Adjusting biaxial strain in its plane to reach a given band gap in GeSnBi4Te8 (single layer)

The biaxial strain in its plane that brings the band gap of GeSnBi4Te8 (single layer) to 0.355 eV ± 0.010 eV is sought, using PBEsol in GPAW 26.7.0. Runs are possible only at 0, +1.2, +2.4 and +3.6 %.

Starting at 0 % gives 0.587 eV. The first run already used a setting at the end of the range, and its value came out too high. That leaves only the settings on one side of it, so the next run uses +2.4 %. It gives 0.420 eV. A straight-line estimate gives about +3.3 %. The nearest setting, +3.6 %, yields 0.350 eV. The search ends at +3.6 %: 0.350 eV meets 0.355 eV, after three runs.

The table gives every run from the preceding steps, ordered as they were performed.

| strain (%) | band gap (eV) |
|---|---|
| 0 | 0.587 |
| 2.4 | 0.420 |
| 3.6 | 0.350 |